## Selecting from crystals that contain phosphorus by longitudinal speed of sound

Our task is to find, among 10 crystals that contain phosphorus, a crystal with a longitudinal speed of sound of 6.59 km/s, within 0.10 km/s. Each candidate is calculated in turn with PET-OMat-S, using UPET 0.3.1.

Earlier calculations provide the volume per atom for each of the candidates, and we collect these values in the table that follows.

| candidate | volume per atom (Å³) |
|---|---|
| Ga6Sb3As2P (P3m1) | 26.348 |
| Al2InAs2P (I-4m2) | 24.368 |
| CaBe2AsP (C2/m) | 16.969 |
| AlP (zinc blende) | 20.888 |
| Ca3Ag3AsP2 (P-6) | 20.746 |
| Al3GaIn4As4P4 (P1) | 24.861 |
| Al4AsP3 (P3m1) | 21.511 |
| Na7Ag2P3 (C2/m) | 37.295 |
| SnP (rock salt) | 21.925 |
| Al2In2SbP3 (Amm2) | 25.627 |

Among crystals that contain phosphorus, a larger volume per atom has mostly gone together with a lower longitudinal speed of sound in earlier results. We use this trend to decide which candidate to try next.

We start with Ca3Ag3AsP2, whose longitudinal speed of sound comes out as 4.71 km/s. To raise the result, a candidate with a smaller volume per atom is selected: CaBe2AsP (16.969 Å³), giving 6.60 km/s. With this result inside the tolerance, we have found the crystal we were looking for.